Calculations with SevenNet-0 in SevenNet 0.13.0 are used to find at which strain along [010] under uniaxial stress the volume per atom of AlGa4As5 (Imm2) comes to 23.89 Å³, within 0.01 Å³. Only the settings 0, +0.75, +1.5 and +2.25 % can be used.

At 0 %, the first run gives 23.73 Å³. The current result is too low. It is known that stretching a crystal usually gives it more volume. This points to +0.75 %, which gives 23.81 Å³. A straight line through the last two runs reaches the target at about +1.50 %. The nearest available setting is +1.5 %. It gives 23.88 Å³. This is within the tolerance, so the search ends.